Sought: a crystal among 15 crystals of space group Cm that contain carbon with a density of 2.767 g/cm³, to within 0.400 g/cm³. Calculations use LDA in SIESTA 5.4.2, one candidate after another.

Already available for each candidate is its mean atomic mass, as follows.

| candidate | mean atomic mass (u) |
|---|---|
| Si3C5 | 18.04 |
| Si4Ge3Sn2C | 57.97 |
| SnC7 | 25.35 |
| TiMoCN | 42.46 |
| Ti2Ta2CN3 | 63.96 |
| HfSi3Ge2C2 | 54.00 |
| TaW2CN2 | 98.11 |
| Si2SnC2 | 39.78 |
| Y2C2IBr | 68.11 |
| NbW2CN2 | 83.44 |
| Ta2W2CN3 | 97.95 |
| Si3Ge2SnC2 | 46.53 |
| Si3Ge2PbC2 | 57.59 |
| Si9SnC2 | 32.96 |
| Si4GeSn2C3 | 45.84 |

The choice rests on earlier results for crystals of space group Cm that contain carbon, in which a higher mean atomic mass mostly comes with a higher density.

The search starts with Ti2Ta2CN3, which gives 9.168 g/cm³.

Too high, so the search moves to a lower mean atomic mass. SnC7, at 25.35 u, gives 4.178 g/cm³.

Since the value is too high, Si3C5 follows, with its lower mean atomic mass of 18.04 u. The result is 2.698 g/cm³.

This crystal meets the target within the tolerance, which ends the search.